For ScTaO4 (Cmc2_1), the strain along [100] under uniaxial stress is sought at which the volume per atom comes to 12.683 Å³ (within 0.005 Å³). Calculations with r2SCAN in VASP 6.6.1 were used for this. Calculations can be carried out at -1.2, 0, +1.2 and +2.4 % only.

A first calculation was made at 0 %, giving 12.701 Å³. The value so far is too high. Since stretching a crystal usually gives it more volume, the next run uses −1.2 %, which gives 12.683 Å³. That lies within the tolerance, and no further runs were needed.